Problem: which of 13 crystals of space group C2/m has a longitudinal speed of sound of 5.5 km/s, to within 0.2 km/s? We calculate the longitudinal speed of sound with SevenNet-l3i5+D3(BJ) in SevenNet, one candidate at a time. Earlier calculations give the volume per atom of each candidate, as listed in the table below.

```
candidate    volume per atom (Å³)
Sc4InN5                      11.5
Hg3Sb2S2Cl8                  26.5
MgHfTiO5                     12.4
ScAlCu2O4                    11.3
YSc2In2N5                    12.5
Na2HfZnO4                    11.6
NaLiAl2O4                     8.8
Sc4AlN5                      10.7
Y6TaNbO14                    13.3
HfZnO3                       12.5
LaTaSn2O6                    15.6
Al4GeO8                      10.0
LaAlCu2O4                    13.6
```

Previous results for crystals of space group C2/m indicate that the longitudinal speed of sound is mostly lower when the volume per atom is larger. That helps us choose among the candidates.

The first calculation, for Sc4AlN5, gives 9.6 km/s.

The value exceeds the target. Next is LaAlCu2O4, with a larger volume per atom, namely 13.6 Å³. The calculation gives 5.6 km/s.

That makes it the crystal we set out to find.